Among 13 crystals that contain scandium, we look for one with a c-axis product of resistivity and mean free path of 19.0 ×10⁻¹⁶ Ω m², to within 1.0 ×10⁻¹⁶ Ω m². Candidates are calculated one after another with r2SCAN in the unnamed plane-wave code.

Earlier calculations give the volume per atom for each candidate, as listed below.

| candidate | volume per atom (Å³) |
|---|---|
| Sc3Sb2S (P-3m1) | 22.676 |
| Sc2GeS (R-3m) | 19.476 |
| ScTa5 (P-62m) | 19.161 |
| Sc2SeS (R-3m) | 19.016 |
| ScIrSi3 (I4mm) | 16.189 |
| Sc2AsTe (R-3m) | 22.936 |
| Sc2AlC2 (I4/mmm) | 13.763 |
| Sc2GaC2 (I4/mmm) | 13.744 |
| Sc2AsO (R-3m) | 15.420 |
| Sc2PC2 (I4/mmm) | 12.717 |
| ScTi5 (P-62m) | 18.287 |
| ScVN2 (R-3m) | 9.761 |
| ScZrN2 (R-3m) | 11.708 |

For crystals that contain scandium, earlier results indicate that the c-axis product of resistivity and mean free path is mostly larger where the volume per atom is larger. The choice of candidates follows this trend. Sc3Sb2S is calculated first and gives 53.9 ×10⁻¹⁶ Ω m². The last result is too high, so the next candidate has a smaller volume per atom: Sc2PC2, with 12.717 Å³. It gives 12.7 ×10⁻¹⁶ Ω m². The linear estimate from the last two results is a volume per atom of about 14.240 Å³. The closest remaining candidate is Sc2AlC2, at 13.763 Å³, which gives 10.5 ×10⁻¹⁶ Ω m². Sc2AlC2 breaks the rule of thumb: its result is further from the target. Other factors than the volume per atom matter here. The search continues. To raise the result, ScIrSi3 is taken next, with a larger volume per atom of 16.189 Å³. It gives 18.6 ×10⁻¹⁶ Ω m². This crystal meets the target 19.0 ×10⁻¹⁶ Ω m² within the tolerance, so it is the one sought. The search ends after four runs.